We want a crystal with a volume per atom of 26.978 Å³, to within 0.300 Å³, from a list of 12 crystals of space group Cm that contain sulfur. The calculations, with PBEsol in SIESTA, go one candidate at a time. The following table shows the mean atomic mass of each candidate, a property available before the search begins.

| candidate | mean atomic mass (u) |
|---|---|
| Cd12Te2Se9S | 98 |
| SbAsTe2S | 97 |
| SnPb4TeS4 | 120 |
| Zn4Te2SeS | 78 |
| Mg5HgTe3Se2S | 75 |
| Cd4Te2SeS | 102 |
| Mg5HgTeSe4S | 66 |
| ScInS3 | 51 |
| Mg6Te4SeS | 64 |
| Ge3SnSe3S5 | 61 |
| Hg4Te2SeS | 146 |
| ZrSeS | 67 |

The choice of candidates is guided by what earlier results show for crystals of space group Cm that contain sulfur: a higher mean atomic mass usually comes with a larger volume per atom.

1. Starting with Mg6Te4SeS, we find a volume per atom of 23.807 Å³.
2. The last result lies below the target, which calls for a higher mean atomic mass. The candidate SbAsTe2S, at 97 u, yields 26.921 Å³.

This result is within the tolerance, and so this crystal is the answer to the search.